The question is which of 10 crystals that contain thallium reaches an elastic constant C33 of 45 GPa within 3 GPa. Each candidate gets its own PET-OMat-S calculation in UPET.

From earlier calculations I already have the volume per atom for every candidate, listed below.

\begin{tabular}{lrr}
\hline
candidate & structure & volume per atom (Å³) \\
\hline
VTlO3 & R-3 & 25.0 \\
Mn3Zn2Tl & P4/mmm & 15.8 \\
TlSbTe2 & R-3m & 35.0 \\
InTlSbN & P3m1 & 24.3 \\
Tl4C3 & R-3m & 19.9 \\
LaTlSe2 & R-3m & 32.7 \\
Tl2Pt & I4/mcm & 23.5 \\
Tl2MoO6 & P-31m & 13.2 \\
Tl3BrCl2 & P-6m2 & 35.9 \\
LuTlSe2 & R-3m & 28.5 \\
\hline
\end{tabular}

Earlier results for crystals that contain thallium show that those with a larger volume per atom mostly have a lower elastic constant C33. I use this to guide the choice.

Starting with Tl4C3, I obtain an elastic constant C33 of 89 GPa. Too high, so I move to a larger volume per atom and pick VTlO3 (25.0 Å³). The result is 29 GPa. The last two results define a straight line that reaches the target at a volume per atom of about 23.6 Å³. Of the candidates not yet calculated, Tl2Pt (23.5 Å³) is closest, and its result is 115 GPa. Drawing a straight line through the two most recent results, the target corresponds to a volume per atom of roughly 24.7 Å³. Of the candidates left, InTlSbN (24.3 Å³) is nearest, and its result is 47 GPa. The result is close enough to 45 GPa, which makes this the crystal I was after.